## Minimum direct gap of Si2GeO6 (C2) as a function of biaxial strain in the (001) plane

For Si2GeO6 (C2), the minimum direct gap depends on the biaxial strain in the (001) plane. Using LAK in VASP, we search for the biaxial strain in the (001) plane that gives 5.71 eV, within 0.01 eV. Structural relaxation was carried out separately, with PBEsol, prior to these calculations. Consider only -2.4, -1.2, 0, +1.2 and +2.4 %, since runs at any other setting are not possible here.

At −2.4 %, the calculation yields 5.75 eV. At the outermost setting the value is too high. The remaining candidates all lie on one side, and the next is −1.2 %. This run gives 5.71 eV. The value is accepted. In total, two runs were made.